# Searching crystals with the fluorite structure for a chosen linear thermal expansion coefficient at 300 K

Here we look for a crystal with a linear thermal expansion coefficient at 300 K of 15.85 ×10⁻⁶/K, within 0.80 ×10⁻⁶/K, among 12 crystals with the fluorite structure. One candidate at a time is calculated with PET-OMAD-S using UPET 0.3.1.

Here is the bulk modulus of every candidate, taken from earlier calculations:

| candidate | bulk modulus (GPa) |
|---|---|
| NiCu2 | 134 |
| SrH2 | 36 |
| CaH2 | 46 |
| CaCl2 | 43 |
| PtSi2 | 150 |
| PtGe2 | 126 |
| ScH2 | 96 |
| BaF2 | 63 |
| PdGe2 | 107 |
| NiGe2 | 108 |
| BaCl2 | 32 |
| IrSn2 | 120 |

Here a trend helps: among crystals with the fluorite structure, a higher bulk modulus mostly goes with a smaller linear thermal expansion coefficient at 300 K, according to earlier results. This guides which candidate to try next.

First on the list is CaCl2, which gives a linear thermal expansion coefficient at 300 K of 27.25 ×10⁻⁶/K. That is too high, so next is a crystal with a higher bulk modulus: PdGe2, at 107 GPa. It gives 15.07 ×10⁻⁶/K. This is the crystal we were looking for, so the search is finished.